Question: at which pressure does the density of Al2SeS (P-6m2) reach 3.11 g/cm³, within 0.01 g/cm³? Answered with SevenNet-l3i5+D3(BJ) calculations in SevenNet. The available settings are 0, 1, 2 and 4 GPa, and no runs can be made at other values.

The first run, at 0 GPa, gives 3.01 g/cm³.

Current value: too low. It is known that pressure raises the density. This points to 1 GPa as the next setting, and it gives 3.11 g/cm³.

That lies close enough to the target of 3.11 g/cm³, and the search stops here after two runs.